Calculations with PBE in VASP 6.6.1 are used to determine the share of Ge replaced by Sn at which SiGe (Pm) reaches a density of 4.366 g/cm³, allowing a deviation of 0.030 g/cm³. Calculations are available only at 0, 25, 50, 75 and 100 %, so the answer can be given only in terms of these settings.

The first run, at 75 %, gives 4.272 g/cm³.

This value is below the target, and to find out which way to proceed a second run is made at 100 %, which gives 4.385 g/cm³. The result is thus within the tolerance, which concludes the search after two runs.